The task: among 9 crystals that contain magnesium, find a crystal with a density of 4.2 g/cm³, within 0.2 g/cm³. UPET 0.3.1 with PET-OMat-S calculates one candidate after another.

The following table shows the mean atomic mass, known in advance for every candidate.

```
candidate           mean atomic mass (u)
MgScTlAg (F-43m)                   95.38
Mg6Cd2Se3S5 (P3m1)                 47.99
Mg2Zn3CdO6 (P31m)                  37.76
MgAl2Cu (Cmcm)                     35.45
Mg4Cu4Se3S5 (R3m)                  46.79
MgZnSe2 (I-42d)                    61.91
Mg2PtPb (P6_3/mmc)                112.72
MgSnAs2 (I-42d)                    73.21
Mg3PbSe4 (Pm-3m)                   74.50
```

Among crystals that contain magnesium, a higher mean atomic mass mostly goes with a higher density, as earlier results show. The search uses this to choose its candidates.

For Mg6Cd2Se3S5, the first candidate, the calculated density is 3.2 g/cm³. The value falls short, so the search moves to a higher mean atomic mass. MgZnSe2, at 61.91 u, returns 4.1 g/cm³. The crystal thus fulfils the condition, and the search ends after two runs.